For Mg3BN3 (P4/mmm), the volume per atom depends on the strain along [001] under uniaxial stress. We look for the setting that gives 10.65 Å³, within 0.01 Å³, using r2SCAN in VASP. Only a fixed set of settings can be run: 0, +0.5, +1 and +1.5 %.

The search begins at +1 %, and this run gives 10.68 Å³. Here the result is too high. Since stretching a crystal usually gives it more volume, we can tell where to look rather than guess. The next run uses +0.5 %, and it yields 10.65 Å³. That value is near enough to the target, so we stop after two runs.